### Crystals that contain scandium selected by maximum zone-centre phonon frequency without LO shift

This section identifies which of 10 crystals that contain scandium has a maximum zone-centre phonon frequency without LO shift of 589.0 cm⁻¹, within 20.0 cm⁻¹. The maximum zone-centre phonon frequency without LO shift is calculated for one candidate at a time with r2SCAN in VASP 6.6.1. Values of volume per atom for the candidates, obtained in earlier calculations, are collected in the table below.

```
candidate         structure  volume per atom (Å³)
LaScO3     cubic perovskite                 13.33
Sc2AlN3                Immm                 10.48
Sc4AlN5                I4/m                 10.89
ScAg              CsCl type                 20.00
ScAs              rock salt                 20.58
KMgScN2               P-4m2                 19.16
ScPtSb         half-Heusler                 21.40
ScNbO4                P-4m2                 10.59
Y2ScAlN4               Cmmm                 12.65
ScTaPb2O6            P4/mmm                 13.49
```

Earlier results for crystals that contain scandium show that those with a larger volume per atom mostly have a lower maximum zone-centre phonon frequency without LO shift. This trend guides the choice of candidates.

1. The first candidate is ScTaPb2O6, with a maximum zone-centre phonon frequency without LO shift of 768.4 cm⁻¹.
2. This is too high, so a crystal with a larger volume per atom is taken next: ScAg, whose volume per atom is 20.00 Å³. It gives 164.4 cm⁻¹.
3. As the result falls short of the target, the next candidate has a smaller volume per atom. This is KMgScN2, at 19.16 Å³, which gives 506.6 cm⁻¹.

The search ended without a match. The results so far and the rule that guided the search place the wanted crystal at a volume per atom between 13.49 Å³ and 19.16 Å³, but none of the untried candidates lies in that range. The closest result was that of KMgScN2, at 506.6 cm⁻¹.